The aim was to find the biaxial strain in the (001) plane that brings the mean nearest-neighbour distance of In3Ru (P4_2/mnm) to 2.6787 Å, within 0.0030 Å. The calculations used r2SCAN in VASP 6.6.1. No setting other than 0, +1.2, +2.4 and +3.6 % is accessible to the calculations.

At +1.2 %, the first calculation gave 2.6886 Å. So far the result is too high. It is known that stretching a crystal usually moves its atoms apart. The search therefore moves to 0 %. There the value is 2.6724 Å. The search ends without a suitable setting. The neighbouring settings 0 % and +1.2 % bracket the target of 2.6787 Å. Both results lie outside the tolerance. The nearer result is 2.6724 Å, obtained at 0 %. Linear interpolation places the target at about +0.5 %.